From a set of 15 crystals of space group Fmm2 that contain selenium, a crystal with a mean nearest-neighbour distance of 2.45 Å, within 0.02 Å, is to be found by successive PBEsol calculations with VASP.

The candidates are listed below together with their known mean atomic masses.

| candidate | mean atomic mass (u) |
|---|---|
| Mg2Hg2SeS3 | 78.1 |
| Ga2Tl2TeSe2S | 108.2 |
| Ga4TeSeS2 | 68.7 |
| MgCu2SiSe2S2 | 50.2 |
| ZnIn2Te2Se2 | 101.2 |
| Na2Ga2Te3Se | 80.9 |
| Zn4BeCdHg2Te4Se4 | 100.7 |
| TiAg4Se2S2 | 77.9 |
| ZnCu2PbSe2S2 | 77.7 |
| SnPb3TeSe2S | 132.2 |
| Mg2Zn2Te3Se | 80.1 |
| Mg2Pb2Te3Se | 115.6 |
| CdCu2SnSe2S2 | 72.5 |
| CuAg2AsSe4 | 83.8 |
| GaAgHg2Se2S2 | 100.1 |

Candidates are selected on the basis that, for crystals of space group Fmm2 that contain selenium, earlier results mostly link a higher mean atomic mass with a larger mean nearest-neighbour distance.

MgCu2SiSe2S2 is calculated first and gives 2.26 Å. Since this result is too low, a crystal with a higher mean atomic mass is selected next: CdCu2SnSe2S2, with 72.5 u, which gives 2.37 Å. Linear estimation based on the last two results indicates a mean atomic mass of roughly 88.7 u. The candidate nearest to this, CuAg2AsSe4 at 83.8 u, results in 2.44 Å. The target of 2.45 Å is thus met by this crystal, and no further candidates were examined.